At what strain along [1-100] under uniaxial stress does the volume per atom of Al4C3 (R-3m) reach 11.515 Å³, within 0.010 Å³? Calculations with PBEsol in SIESTA are used to answer this. Calculations are available only at -4.5, -3, -1.5 and 0 %.

We start at -3 %, which gives 11.419 Å³. So far the value is too low. The next setting, -1.5 %, is chosen on the side indicated by the fact that stretching a crystal usually gives it more volume, and it gives 11.514 Å³. The result lies within the tolerance, so the search stops here.